Ba2TiNbO6 (P4/mmm): choice of biaxial strain in the (110) plane for a target mean nearest-neighbour distance

The target is a mean nearest-neighbour distance of 2.169 Å for Ba2TiNbO6 (P4/mmm), with a tolerance of 0.002 Å. The setting varied is biaxial strain in the (110) plane. Each run is a PET-OMAD-S calculation in UPET 0.3.1. Calculations can be run at -2, -1, 0, +1 and +2 % and at no other settings.

The first calculation is done at −1 %. It gives 2.156 Å. So far the result is too low. Since stretching a crystal usually moves its atoms apart, the search moves to +1 %. The value there is 2.180 Å. A straight line through the last two runs reaches the target at about +0.1 %. The nearest available setting is 0 %. It gives 2.169 Å. This lies close enough to the target of 2.169 Å. The search stops after three runs.